The question was at which pressure the volume per atom of TaSiSnC (P3m1) reaches 15.4 Å³, to within 0.1 Å³. I've tried to answer it with PBEsol calculations in VASP. The calculations can only be run at 0, 5, 10, 15 and 20 GPa.

To begin with I did a run at 0 GPa and got 16.4 Å³. Because pressure lowers the volume per atom, a value that is too high tells you which side of the range to search. I therefore went to 5 GPa and got 15.9 Å³.

Fitting a straight line to the last two runs points to about 10.0 GPa. The run at 10 GPa, as close to that as the settings allow, gave 15.4 Å³. That falls within the tolerance, so no further runs were needed.